This section looks for a change in volume per atom of 4.23 % among 9 silicon-doped crystals that contain carbon, with a tolerance of 0.20 %. Calculations use SevenNet-0 in SevenNet 0.13.0 and are done one by one. The distance to the site's neighbours of each candidate is known from earlier calculations:

\begin{tabular}{lrrr}
\hline
candidate & crystal structure & defect & mean distance to neighbours (Å) \\
\hline
Al4C3 & R-3m & Si-doped, cell of 28 atoms & 1.923 \\
Nb2C & CdI2 type & Si-doped, cell of 27 atoms & 2.424 \\
Nb4C3 & R-3m & Si-doped, cell of 28 atoms & 2.450 \\
Cr23C6 & Fm-3m & Si-doped, cell of 29 atoms & 2.332 \\
WMoC & I-4m2 & Si-doped, cell of 30 atoms & 2.380 \\
Ge7C & P3m1 & Si-doped, cell of 32 atoms & 1.881 \\
Zr3CN2 & C2/m & Si-doped, cell of 24 atoms & 2.500 \\
CaCdC2O6 & R-3 & Si-doped, cell of 40 atoms & 1.578 \\
In2CS & P3m1 & Si-doped, +1\% biaxial strain in the (0001) plane, cell of 36 atoms & 1.866 \\
\hline
\end{tabular}

Among silicon-doped crystals that contain carbon, earlier results link a larger distance to the site's neighbours to a larger change in volume per atom in most cases. We use this to choose.

The first candidate is Si-doped Nb4C3. Its change in volume per atom comes out at 3.23 %. To bring the value up, a crystal with a larger distance to the site's neighbours is chosen. This is Si-doped Zr3CN2 (2.500 Å), which gives 4.19 %. This is the crystal sought. The search ends after two runs.